## Worked example: the strain along [001] under uniaxial stress at which NbRuW2O8 (Cmmm) reaches a given volume per atom

For NbRuW2O8 (Cmmm) we seek the strain along [001] under uniaxial stress that brings its volume per atom to 11.158 Å³, allowing a tolerance of 0.009 Å³. The calculations are run with PET-OMAD-S in UPET. It should be borne in mind that the computations are limited to 0, +1.5, +3 and +4.5 %.

A first calculation at 0 % yields 11.036 Å³. It is known that stretching a crystal usually gives it more volume. With the present result too low, that points us towards +3 %, and the calculation there gives 11.156 Å³. That result is close enough to the target of 11.158 Å³, and the search ends after two runs.